I want to find, among 10 crystals that contain phosphorus, one with a formation energy of -0.46 eV/atom, within 0.02 eV/atom. I compute the candidates one after another with AM05 in SIESTA. For each candidate the volume per atom is available from earlier calculations and is listed here.

| candidate | structure | volume per atom (Å³) |
|---|---|---|
| B3SbP2 | P3m1 | 13.82 |
| In3SbP2 | P3m1 | 28.94 |
| Ga3SbP2 | P3m1 | 23.28 |
| AlGa2AsP2 | P3m1 | 21.44 |
| GaNi5P | P4/mmm | 11.20 |
| Al3SbP2 | P3m1 | 23.47 |
| Al3As2P | P3m1 | 22.41 |
| GaIn2AsP2 | Cm | 25.01 |
| In4Sb2AsP | Pm | 31.31 |
| ZnSiBiP | R3m | 24.54 |

Guide for the search: among crystals that contain phosphorus, earlier results show that a larger volume per atom mostly comes with a higher formation energy.

1. I start with GaIn2AsP2. Its formation energy comes out as -0.23 eV/atom.
2. The last value is too high. I continue with AlGa2AsP2, whose volume per atom of 21.44 Å³ is smaller, and get -0.40 eV/atom.
3. Too high. The next candidate has a smaller volume per atom: B3SbP2 (13.82 Å³). The result is -0.04 eV/atom.
4. With B3SbP2, the value moved away from the target. This shows that the volume per atom is not the only thing that counts. I continue. With the result above the target, I go to a smaller volume per atom and calculate GaNi5P (11.20 Å³). It gives -0.48 eV/atom.

This crystal is the one I was looking for, so the search ends here.